Finding the strain along [001] under uniaxial stress that brings AlCuS2 (I-42d) to a chosen birefringence

This search asks which strain along [001] under uniaxial stress gives AlCuS2 (I-42d) a birefringence of 0.0195, to within 0.0020. Each step is an r2SCAN+D3(BJ) calculation in the unnamed code. Only the settings 0, +1, +2 and +3 % are available for calculation.

At 0 %, the calculation returns -0.0204. No setting lies past the first one, and that first run gives a value that is too low. The search therefore turns to the remaining side and tries +2 %, which produces 0.0055. A linear estimate from the last two results points to about +3.1 %. We run the closest setting, +3 %, and get 0.0195. This result lies close enough to the target of 0.0195, and the search ends after three runs.